In this protocol the strain along [0001] under uniaxial stress is varied until the elastic constant C13 of BeO (wurtzite), calculated with PBEsol in Quantum ESPRESSO, matches 116.82 GPa within 2.00 GPa. Runs are available at -3.6, -2.4, -1.2 and 0 % and at no other setting.

We begin at 0 %, where the calculation yields 91.09 GPa. With the first run placed at the outermost setting and its result below the target, every remaining candidate lies on one side. The next step is −2.4 %, and it gives 115.48 GPa. With this value inside the tolerance, the search is complete after two runs.